Which of the 9 phosphorus-doped crystals that contain selenium has a substitution energy of 2.3 eV, to within 0.1 eV? Calculations with PBEsol in VASP answer this, taking one candidate at a time. Values of change in volume per atom for the candidates, from earlier calculations:

| candidate | crystal structure | defect | change in volume (%) |
|---|---|---|---|
| Zn3Cd2Te2Se3 | R3m | P-doped, cell of 30 atoms | -1.37 |
| TeSe5 | P1 | P-doped, cell of 30 atoms | -1.81 |
| Sb2TeSeS | P-1 | P-doped, cell of 30 atoms | -1.96 |
| Cd3TeSeS | P3m1 | P-doped, cell of 24 atoms | -3.07 |
| In2TeSe | R-3m | P-doped, cell of 28 atoms | -1.48 |
| NiSe2 | Pa-3 | P-doped, cell of 24 atoms | -1.08 |
| MgZnSe2 | P3m1 | P-doped, cell of 36 atoms | -0.63 |
| Sn2SeO3 | R-3m | P-doped, cell of 24 atoms | 0.48 |
| ZnSe | Imm2 | P-doped, −0.75% biaxial strain in the (110) plane, cell of 32 atoms | -0.50 |

Rule from earlier results, limited to phosphorus-doped crystals that contain selenium: a larger change in volume per atom mostly goes with a higher substitution energy. This rule guides the choice.

1. Run 1: P-doped TeSe5, 0.5 eV.
2. Too low. Next: P-doped Sn2SeO3, with a larger change in volume per atom (0.48 %). Result: 2.3 eV.

This is the crystal sought. The search is complete after two runs.